Which of 11 point defects in crystals that contain phosphorus has a substitution energy of −0.57 eV, within 0.09 eV? The candidates are calculated one by one with r2SCAN+SOC in the unnamed plane-wave code.

Earlier calculations provide the distance to the site's neighbours for each candidate, as given in the following table.

| candidate | crystal structure | defect | mean distance to neighbours (Å) |
|---|---|---|---|
| Sc7P3 | P6_3mc | Nb-doped, cell of 40 atoms | 2.65 |
| Pd5SnP | P4/mmm | Sb-doped, cell of 28 atoms | 2.86 |
| CuAg2PSe4 | I-4 | As-doped, cell of 40 atoms | 2.39 |
| Ti2SbP | P6_3/mmc | Ge-doped, cell of 32 atoms | 2.71 |
| LiNi2P2 | I4/mmm | Al-doped, cell of 25 atoms | 2.89 |
| CdSnP2 | I-42d | Ga-doped, cell of 32 atoms | 2.40 |
| CdP2 | Pna2_1 | Pb-doped, cell of 24 atoms | 2.59 |
| TaP | I4_1md | Hf-doped, cell of 36 atoms | 2.57 |
| Al4PN3 | P3m1 | S-doped, cell of 32 atoms | 2.29 |
| YP5 | P2_1/m | Ca-doped, cell of 36 atoms | 3.04 |
| Zn2Si2As3P | C2 | Te-doped, cell of 32 atoms | 2.63 |

The choice is guided by earlier results for point defects in crystals that contain phosphorus, in which those with a larger distance to the site's neighbours mostly also have a higher substitution energy.

1. The first candidate is As-doped CuAg2PSe4, whose substitution energy comes out as 0.26 eV.
2. As the value exceeds the target, the next candidate is chosen with a smaller distance to the site's neighbours. This is S-doped Al4PN3 (2.29 Å), which yields −0.51 eV.

Having reached the target after two runs, the search ends with this crystal.